Among 12 crystals that contain arsenic, which one reaches an estimated Vickers hardness of 5.5 GPa within 0.1 GPa? MACE-MPA-0+D3(BJ) calculations in MACE 0.3.16 test one candidate at a time.

The following table lists the bulk modulus for every candidate, taken from earlier calculations.

```
candidate,structure,bulk modulus (GPa)
GaAs,zinc blende,73.8
GaIn3Sb2As2,P-4m2,52.4
Al2Ga3InAs6,C222,72.6
AlGa3In2Sb3As3,Cm,55.8
Al3AsP2,P3m1,98.1
Al4As3P,Pmm2,92.5
AlGa3SbAs3,R3m,66.8
Al2InAs3,C222,76.0
Al3In3Sb3As2P,Cm,59.2
Ga4Sb2AsP,Pm,66.7
Ga3In2As5,Cm,62.2
In5Sb2AsP2,R3m,53.3
```

The search is guided by a trend seen in earlier results for crystals that contain arsenic: where the bulk modulus is higher, the estimated Vickers hardness is mostly higher as well. Starting with Ga4Sb2AsP, the result is 5.1 GPa. Since the value lies below the target, Al2Ga3InAs6 is chosen next for its higher bulk modulus of 72.6 GPa. It yields 4.7 GPa. For Al2Ga3InAs6, the result moved the wrong way. The bulk modulus is therefore not the only guide. To raise the result, a crystal with a higher bulk modulus is taken: Al2InAs3 (76.0 GPa). Its result is 4.3 GPa. Against the rule of thumb, Al2InAs3 moved the result away from the target. The bulk modulus alone does not decide the outcome. To raise the result, a crystal with a higher bulk modulus is taken: Al4As3P (92.5 GPa). Its result is 5.5 GPa. This crystal meets the target of 5.5 GPa within the tolerance and is the one that was looked for.